Hf3Ta2NbC6 (C2/m): finding the biaxial strain in the (001) plane that gives a chosen density

This section determines the biaxial strain in the (001) plane at which Hf3Ta2NbC6 (C2/m) attains a density of 12.62 g/cm³, with a tolerance of 0.03 g/cm³. All runs use PBE in VASP. Calculations can be run only at the settings -2, -1, 0, +1 and +2 %.

The search starts at 0 %, where the value is 12.43 g/cm³. The value so far is too low. It is known that stretching a crystal usually lowers its density. The next setting is therefore -1 %, on the side this points to. It gives 12.61 g/cm³. With 12.61 g/cm³, the run at -1 % satisfies the target of 12.62 g/cm³.